Out of 9 crystals of space group I-42d, one with a minimum optical phonon frequency of 109.9 cm⁻¹ is sought, within 4.0 cm⁻¹. Each candidate is calculated in turn with PBEsol in the unnamed plane-wave code. The table below gives the mean nearest-neighbour distance of every candidate, taken from earlier calculations.

\begin{tabular}{lr}
\hline
candidate & mean nearest-neighbour distance (Å) \\
\hline
In2GeTe & 2.69 \\
LiGaS2 & 2.31 \\
LiInS2 & 2.43 \\
LiBS2 & 2.05 \\
AlCuSe2 & 2.40 \\
CuPN2 & 1.76 \\
InCuTe2 & 2.62 \\
LiAlS2 & 2.30 \\
MgHgSe2 & 2.59 \\
\hline
\end{tabular}

Earlier results for crystals of space group I-42d show that those with a larger mean nearest-neighbour distance mostly have a lower minimum optical phonon frequency. This guides the choice of the next candidate. LiBS2 is calculated first. The result is 153.0 cm⁻¹. That is too high, so the next candidate has a larger mean nearest-neighbour distance: LiAlS2, with 2.30 Å. It gives 126.2 cm⁻¹. Joining the last two results by a straight line suggests a mean nearest-neighbour distance of about 2.45 Å. LiInS2, at 2.43 Å, is the nearest remaining candidate and gives 82.7 cm⁻¹. A straight line through the last two results puts the target at a mean nearest-neighbour distance of about 2.35 Å. Of the remaining candidates, LiGaS2 comes nearest, with 2.31 Å, and gives 111.5 cm⁻¹. That matches the target of 109.9 cm⁻¹, so this is the crystal sought. The search stops here.